# W4Se5S3 (Pm): setting the strain normal to the plane by changing the biaxial strain in the (001) plane

The target is a strain normal to the plane of 0.385 % for W4Se5S3 (Pm), with a tolerance of 0.060 %. The biaxial strain in the (001) plane is varied, and each setting is calculated with PET-MAD-S 1.6+D3(BJ) in UPET. Only the values -1.6, -0.8, +0.8 and +1.6 % can be sampled in the calculations.

A first run at +0.8 % yields -0.291 %. The last value was too low. It is known that a crystal that is stretched in a plane usually gets thinner across it. This points to -0.8 % as the next setting. The run gave 0.376 %. This result lies close enough to the target of 0.385 %. The search stops after two runs.